### Identification of a crystal with a specified formation energy among crystals that contain yttrium

The aim is to identify which of 13 crystals that contain yttrium has a formation energy of -2.29 eV/atom within 0.10 eV/atom. Candidates are calculated one after another with SevenNet-l3i5 in SevenNet.

Earlier calculations provide the volume per atom for each candidate. These values are collected below.

```
candidate,structure,volume per atom (Å³)
YRh5,P6/mmm,17.25
YAlIn2O6,R3,12.20
YGaPt,P-62m,20.00
YGaSi,P-62m,20.10
Y3TiO6,R3,13.82
LiY6Ag,P-6m2,28.87
YAlO3,P6_3/mmc,12.09
Ho3YN4,Pm-3m,14.61
Y4PSe3,Pm-3m,23.79
YSc2In2N5,P-1,12.86
LaYHf2O7,Imma,13.81
YScAlBiO6,R3,12.78
YGaSn,P-62m,23.74
```

In earlier results for crystals that contain yttrium, the formation energy is mostly higher when the volume per atom is larger. The selection of candidates is based on this.

The calculation of YGaSn is carried out first and gives -0.55 eV/atom. The last result exceeds the target. A candidate with a smaller volume per atom is therefore calculated: YRh5 (17.25 Å³), which yields -0.31 eV/atom. The calculation of YRh5 does not follow the rule of thumb, as the result moved away from the target. Other factors besides the volume per atom are thus involved, and the search continues. A smaller volume per atom is sought in the next candidate because the last result lies above the target. This leads to YAlIn2O6, with 12.20 Å³, which gives -2.35 eV/atom. With this result inside the tolerance, the crystal is identified as the one sought, after three runs.